## Strain along [010] under uniaxial stress required for a target density in NiPtSi2 (Pmc2_1)

At which strain along [010] under uniaxial stress does the density of NiPtSi2 (Pmc2_1) come to 9.72 g/cm³, within 0.01 g/cm³? Calculations with PBEsol in Quantum ESPRESSO answer this. Calculations can be run only at the following settings: -3.6, -2.4, -1.2 and 0 %.

A first run at 0 % gives 9.67 g/cm³. The value so far is too low. Since stretching a crystal usually lowers its density, the next run moves to −1.2 %, which gives 9.72 g/cm³. This is within the tolerance, so the search ends here after two runs.